I want the biaxial strain in the (001) plane that brings the volume per atom of TiCrCN (Cm) to 9.17 Å³, within 0.02 Å³, and I find it through PBEsol calculations in VASP 6.6.1. The workflow only runs at a fixed set of settings, so I can choose among -1.5, -0.75, 0, +0.75 and +1.5 % and no other values.

Starting at 0 %, I get 8.97 Å³.

So far the result has been too low. Stretching a crystal usually gives it more volume, which is why I chose +1.5 % for the next run. The result was 9.16 Å³. With that, the target is met and no further runs are needed.